### Mean nearest-neighbour distance of Si4Sn3C (Pm) as a function of pressure

Target: mean nearest-neighbour distance of Si4Sn3C (Pm) equal to 2.2289 Å (tolerance 0.0008 Å). Varied: pressure. Method: PBEsol, SIESTA. Runs exist for 0, 0.5, 1 and 2 GPa only. Other settings are not covered.

The search starts at 0 GPa, which gives 2.2459 Å. Value so far: too high. Physically, pressure usually brings the atoms closer together. The search therefore moves to 0.5 GPa, with the result 2.2413 Å. The last two runs, joined by a straight line, give an estimate of 1.85 GPa. At 2 GPa, the nearest setting available, the result is 2.2289 Å. The result matches 2.2289 Å within the tolerance. The search ends after three runs.